### Selecting a crystal with a target refractive index from crystals of two elements

To identify a crystal with a refractive index of 2.663 (tolerance 0.050) among 11 crystals of two elements, PBE calculations were run in ABINIT for one candidate at a time.

Values of the band gap from earlier calculations are given for all candidates in the table that follows.

```
candidate    structure  band gap (eV)
AlN        zinc blende           3.31
CaS          rock salt           2.37
BN            wurtzite           5.20
AlP        zinc blende           1.63
MgF2          fluorite           6.26
KH           rock salt           3.43
LiBr         rock salt           4.90
CaF2          fluorite           7.19
SrC2              C2/c           2.33
NaBr       zinc blende           4.14
SrF2          fluorite           6.76
```

Among crystals of two elements, earlier results showed that the refractive index was mostly lower where the band gap was larger, and candidates were chosen accordingly.

Starting with NaBr, we obtained 1.516. As the last result was too low, the search moved to a smaller band gap and took AlP (1.63 eV), giving 2.848. The straight line through the previous two results reached the target at a band gap of about 1.98 eV. Among those left, SrC2 was nearest, at 2.33 eV, and its result was 1.878. No further candidate was calculated. Taken together, the results and the search rule indicated band gap between 1.63 eV and 2.33 eV for the wanted crystal, yet no untried candidate had a value there. Of all the results, that of AlP came closest, with 2.848.